The pressure at which H4C5 (P2_1/c) reaches the wanted lattice parameter a

You wanted to know what pressure brings the lattice parameter a of H4C5 (P2_1/c) to 7.6275 Å, give or take 0.0100 Å. I ran rVV10 calculations in VASP 6.6.1 to find out. The set-up only allows runs at 0, 0.5, 1 and 1.5 GPa, so I can't check any intermediate values.

I started at 0 GPa, which gave 7.7177 Å.

So far the value had come out too high. As pressure usually shortens the lattice parameters, the sensible next step was 1 GPa, and that run gave 7.5561 Å.

A linear estimate from the last two points puts the target at roughly 0.56 GPa, so the next run was at 0.5 GPa, the closest available setting, giving 7.6307 Å.

That falls within the tolerance, so no further runs were needed.